### Looking through crystals of space group P6_3/mmc to match a required maximum zone-centre phonon frequency without LO shift

The task was to find which of 13 crystals of space group P6_3/mmc had a maximum zone-centre phonon frequency without LO shift of 214 cm⁻¹, within 20 cm⁻¹. The maximum zone-centre phonon frequency without LO shift was calculated with MACE-MPA-0 in MACE 0.3.16 for one candidate at a time.

Earlier calculations had given the volume per atom for each candidate, as shown in the following table.

```
candidate,volume per atom (Å³)
MnBeN2,7.3
InHgO2,16.6
Na3Sb,29.3
NdAlAu,22.7
Zr2VN,15.8
BaPdSe3,26.0
Ta3CrC2,13.0
Ir2Si,13.8
Li2SiPb,22.9
SrInSn,31.3
BaMnS3,22.1
Na3Bi,31.6
Ti3GeC2,12.3
```

The choice was guided by earlier results for crystals of space group P6_3/mmc, in which a larger volume per atom was mostly found together with a lower maximum zone-centre phonon frequency without LO shift.

The first candidate was SrInSn, with a calculated maximum zone-centre phonon frequency without LO shift of 153 cm⁻¹. Because the result was too low, the search turned to a smaller volume per atom. Na3Sb, with a volume per atom of 29.3 Å³, gave 188 cm⁻¹. From a straight line through the last two results, the target corresponded to a volume per atom of about 27.8 Å³. Among the candidates left, BaPdSe3 was nearest at 26.0 Å³. Its result was 206 cm⁻¹. The result was within the tolerance, so this crystal was the one looked for.